Among 11 films with (10-11) faces, one with a surface energy of 0.623 J/m², within 0.080 J/m², is sought. Candidates are calculated one at a time with PET-OMat-S in UPET.

Earlier calculations give the mean nearest-neighbour distance of each candidate, as listed below.

| candidate | crystal structure | film | mean nearest-neighbour distance (Å) |
|---|---|---|---|
| Fe4Co(10-11) | R-3m | 6.2 Å | 2.41 |
| AlGaFe3(10-11) | R-3m | 8.3 Å | 2.44 |
| Hf2P2S(10-11) | P-3m1 | 9.3 Å | 2.49 |
| Bi(10-11) | R-3m | 7.5 Å | 3.11 |
| HfB2(10-11) | P6/mmm | 14.9 Å | 2.02 |
| Cu(10-11) | hcp | 5.9 Å | 2.52 |
| Ni3S2(10-11) | R32 | 8.1 Å | 2.21 |
| Hf2SeN2(10-11) | P-3m1 | 8.4 Å | 2.20 |
| Li3In2(10-11) | R-3m | 7.8 Å | 2.88 |
| Rh(10-11) | hcp | 6.2 Å | 2.66 |
| Cr7W6(10-11) | R-3m | 4.1 Å | 2.43 |

The choice rests on earlier results for films with (10-11) faces, in which a larger mean nearest-neighbour distance mostly comes with a lower surface energy.

The first calculation, for Cr7W6(10-11), gives 3.326 J/m². That lies above the target. Choosing a larger mean nearest-neighbour distance leads to Bi(10-11), at 3.11 Å, which gives 0.252 J/m². The value falls short, so the next candidate has a smaller mean nearest-neighbour distance: Li3In2(10-11) (2.88 Å), giving 0.660 J/m². This crystal meets the target within the tolerance, which ends the search.